11 crystals that contain gold. Looking for a band gap of 1.56 eV (within 0.10 eV). One calculation per candidate, HSE06 in VASP 6.6.1. Known from earlier runs: the mean nearest-neighbour distance of each candidate. See the table.

| candidate | structure | mean nearest-neighbour distance (Å) |
|---|---|---|
| Sr2AgAuO4 | C2/m | 2.16 |
| AuPd | CsCl type | 2.77 |
| Ba2AuAs | Heusler | 3.46 |
| VAuO3 | R-3 | 1.86 |
| AuSn | CsCl type | 3.05 |
| Ca2AuAs | Heusler | 3.15 |
| AlAuS2 | R-3m | 2.33 |
| CaAu2SiS4 | I222 | 2.27 |
| AlGaAu2S4 | I-4 | 2.33 |
| LaInAu2O4 | C2/m | 2.08 |
| GaCd2AuS4 | I-42m | 2.39 |

Among crystals that contain gold, earlier results link a larger mean nearest-neighbour distance to a smaller band gap in most cases. The choice follows this. First candidate: Sr2AgAuO4. Band gap: 2.73 eV. Over target, so larger mean nearest-neighbour distance next. Candidate AuPd, mean nearest-neighbour distance 2.77 Å. Result: 0.00 eV. Linear estimate: mean nearest-neighbour distance near 2.42 Å. Nearest remaining candidate is GaCd2AuS4, at 2.39 Å. Got 1.45 eV. Too low a result points to a smaller mean nearest-neighbour distance, and AlGaAu2S4, at 2.33 Å, is calculated next, yielding 1.50 eV. This is the crystal we were looking for. The search ends.